Finding a crystal with a target bulk modulus among crystals that contain lithium

I ask which of 11 crystals that contain lithium has a bulk modulus of 19.45 GPa, within 4.00 GPa, and calculate the bulk modulus one candidate at a time with PBEsol in the unnamed code.

For each candidate, earlier calculations provide the volume per atom, which I list below.

| candidate | structure | volume per atom (Å³) |
|---|---|---|
| Li5BrCl4 | I4/mmm | 17.011 |
| LiAl3 | Cu3Au type | 16.016 |
| Li2PtO2 | Immm | 10.375 |
| CaLi | CsCl type | 30.568 |
| Li4Cd2SiGeO8 | Pm | 11.293 |
| LiTaO2 | P6_3/mmc | 9.409 |
| LiScGe | P6_3mc | 16.637 |
| NaLiNb2O6 | C2/c | 13.093 |
| LiCdAuSn | F-43m | 18.756 |
| LiNi2Sn | Heusler | 12.950 |
| Li4MgZnSiGeO8 | Pm | 10.445 |

Since earlier results for crystals that contain lithium mostly pair a larger volume per atom with a lower bulk modulus, I use the volume per atom to pick which candidate to try.

I start with LiScGe, whose bulk modulus comes out as 73.26 GPa. Since the value is too high, the next candidate should have a larger volume per atom. I take LiCdAuSn (18.756 Å³), which yields 73.13 GPa. The value lies above the target, so I select CaLi, with a larger volume per atom of 30.568 Å³. I find 17.03 GPa. This crystal matches the target of 19.45 GPa within the tolerance, so it is the one I was looking for. The search took three runs.